The aim is to find the strain along [001] under uniaxial stress at which ZrHfO4 (Cmmm) has a mean nearest-neighbour distance of 2.0979 Å, to within 0.0004 Å. Calculations were performed with PET-OMat-S using UPET. Results exist for the settings -1.6, -0.8, 0, +0.8 and +1.6 % only. Intermediate settings were not computed.

The run at 0 %, the first of the series, gives 2.1006 Å.

As stretching a crystal usually moves its atoms apart, and the value obtained so far was too high, the search continued with −1.6 %. The result was 2.0941 Å.

A linear estimate from the last two results places the target near −0.66 %. The closest setting, −0.8 %, gives 2.0979 Å.

The result is close enough to 2.0979 Å, so no further runs are needed. The search took three runs.